# Pressure as a control parameter for the density of SnGeSiC (Pmm2)

The aim here is to find the pressure at which the density of SnGeSiC (Pmm2) equals 6.3 g/cm³ to within 0.1 g/cm³. The calculations use PBEsol as implemented in VASP. Calculations are available only at 0, 5, 10 and 20 GPa.

Beginning at 0 GPa, the calculation returns 5.4 g/cm³. It is known that pressure raises the density. Given a result that is too low, the search continued with 10 GPa, which gave 5.9 g/cm³.

A straight line through the last two runs reaches the target at about 18.0 GPa. The nearest available setting is 20 GPa, which gives 6.3 g/cm³. This meets the target 6.3 g/cm³ within the tolerance, and no further run is needed.

The table below lists all runs described above in the order in which they were carried out.

| pressure (GPa) | density (g/cm³) |
|---|---|
| 0 | 5.4 |
| 10 | 5.9 |
| 20 | 6.3 |